**A search of films that contain copper for a target electron affinity**

In this example we ask which of 12 films that contain copper has an electron affinity of 3.796 eV, within 0.070 eV. The electron affinity is calculated for one candidate at a time, using PBE in GPAW 26.7.0. Earlier calculations have already given the band gap of every candidate. These values are collected in the following table.

```
candidate        crystal structure    film  band gap (eV)
CuAgBr2(11-20)                 R3m   8.4 Å          0.991
InCuSe2(110)                 I-42d   4.1 Å          1.181
InCuTe2(110)                 I-42d   4.5 Å          0.923
CuSbS2(100)                   Pnma   9.2 Å          0.358
AlIn2Cu3O6(100)               C2/m  21.4 Å          0.161
Cu3AgO2(0001)                 R-3m   9.4 Å          0.904
CuInS2(110)                  I-42d   5.9 Å          0.925
AlCuO2(11-20)             P6_3/mmc   7.2 Å          1.482
AlCuTe2(11-20)                R-3m   4.0 Å          1.947
TiCu4S4(001)                 I-42m   5.3 Å          0.708
NaCuO2(100)                   C2/m  11.5 Å          0.373
AlCuNCl(11-20)                P3m1   6.5 Å          1.457
```

For films that contain copper, earlier results suggest a simple rule: where the band gap is larger, the electron affinity is mostly smaller. We let this rule guide the search.

1. The first candidate is AlCuTe2(11-20), with a calculated electron affinity of 3.338 eV.
2. The result lies below the target. We therefore turn to AlCuNCl(11-20), which has a smaller band gap of 1.457 eV, and obtain 3.784 eV.

This is the crystal we were looking for, and the search ends here after two runs.